We have 10 crystals that contain lutetium and want one whose mean nearest-neighbour distance is 2.8169 Å, give or take 0.0400 Å. The mean nearest-neighbour distance is calculated with PET-OMAD-S in UPET 0.3.1, one candidate at a time.

The mean atomic mass is already known for every candidate and is listed below.

| candidate | mean atomic mass (u) |
|---|---|
| LuN (rock salt) | 94 |
| LuC2 (I4/mmm) | 66 |
| Lu2MgS4 (spinel) | 72 |
| LuScSi2O7 (C2) | 35 |
| Lu3TiH8 (Pm-3m) | 48 |
| LuY2B6 (R-3m) | 46 |
| LuYPt2Sb2 (P-4m2) | 150 |
| LuNi2Sn (Heusler) | 103 |
| LaLuS3 (Pnma) | 82 |
| LuInCu2 (Heusler) | 104 |

In earlier results for crystals that contain lutetium, those with a higher mean atomic mass have tended to show a larger mean nearest-neighbour distance, and we use that to choose the next candidate. We began with LuNi2Sn, whose mean nearest-neighbour distance comes out at 2.7351 Å. The value is too low, so we went for LuInCu2, which has a higher mean atomic mass of 104 u. It gives 2.8027 Å. So this is the crystal we were looking for, and the search ends after two runs.